The objective was a density of 4.560 g/cm³ (tolerance 0.004 g/cm³) for Zn2SeS (P3m1), adjusted through the strain along [11-20] under uniaxial stress. Runs were done in UPET 0.3.1 with PET-OMat-S. Runs were possible only at -2, -1, 0, +1 and +2 %.

The search started at −2 %, which gave 4.626 g/cm³. It was known that stretching a crystal usually lowers its density. As the current value was too high, the search moved to −1 %, which gave 4.604 g/cm³. By linear estimate from the two latest runs, the target lay near +1.0 %. The next run used +1 % and gave 4.563 g/cm³. This satisfied the target value, 4.560 g/cm³, within the tolerance. The search was stopped after three runs.